The goal is a density of 13.8 g/cm³, within 0.3 g/cm³, among 9 crystals that contain titanium. We calculate candidates one by one with rVV10 in Quantum ESPRESSO. The following table gives the mean atomic mass, known in advance, for each candidate.

```
candidate,mean atomic mass (u)
TiPtSi (half-Heusler),90.34
Sc2TiPbO6 (R32),44.10
TiSi2O6 (C222),22.23
TiPBr (P-6m2),52.91
TiWC (P3m1),81.24
Ti2TaW3 (P3m1),138.03
BaCaTi2O6 (P4/mmm),36.91
Ti2O3 (R-3c),28.75
TiWO5 (I4mm),44.53
```

For crystals that contain titanium, earlier results link a higher mean atomic mass to a higher density in most cases, and we pick candidates accordingly. First comes TiPtSi, with a result of 8.6 g/cm³. We need a higher result, so we take Ti2TaW3, with a higher mean atomic mass of 138.03 u. The calculation gives 13.7 g/cm³. So this crystal is the one we look for, found after two runs.